In this example we have 11 crystals of three elements and want to find one whose formation energy is -1.377 eV/atom, within 0.080 eV/atom. The formation energy is calculated for one candidate at a time, using PBE in VASP. For each candidate we also know the mean nearest-neighbour distance from previous calculations. These values are collected in the following table.

```
candidate  structure  mean nearest-neighbour distance (Å)
BiFeO3          P4mm                                 2.00
Ga4InN5          R3m                                 1.98
HfTiO4          Cmmm                                 2.00
SrSnO3          Pnma                                 2.18
Mg5Te4S       I4/mmm                                 2.78
Co4Cu7Si       P-43m                                 2.35
Li6PbO5         I4mm                                 1.97
HfTi3Si4      P2_1/m                                 2.51
Li8S3O         Pm-3m                                 2.26
Sc2AgS4       I4/mmm                                 2.34
Li2MgIn      Heusler                                 2.91
```

Earlier work on crystals of three elements shows a trend that helps here, since a larger mean nearest-neighbour distance tends to come with a higher formation energy. Following this trend, we can pick the next candidate more sensibly. To get started, we calculate Sc2AgS4 and obtain -0.740 eV/atom. The result is too high. Following our rule, we turn to SrSnO3, which has a smaller mean nearest-neighbour distance of 2.18 Å, and obtain -2.224 eV/atom. From a linear estimate based on the last two results, the target lies at a mean nearest-neighbour distance of about 2.27 Å. Among those left, Li8S3O is nearest (2.26 Å) and gives -1.404 eV/atom. With this result we have found the crystal we were after, and no further calculations are needed. In total, the search for -1.377 eV/atom took three runs.